Dependence of the volume per atom of SrSe (rock salt) on pressure

For SrSe (rock salt), we seek the pressure giving a volume per atom of 28.653 Å³, with a tolerance of 0.100 Å³, from r2SCAN calculations carried out in VASP 6.6.1. Calculations are available only at 0, 1, 2 and 4 GPa.

We begin at 1 GPa, which gives 30.272 Å³. The value so far is too high. Since pressure lowers the volume per atom, the next run used 4 GPa, which gave 28.667 Å³. This value falls within the tolerance, and no further runs are needed.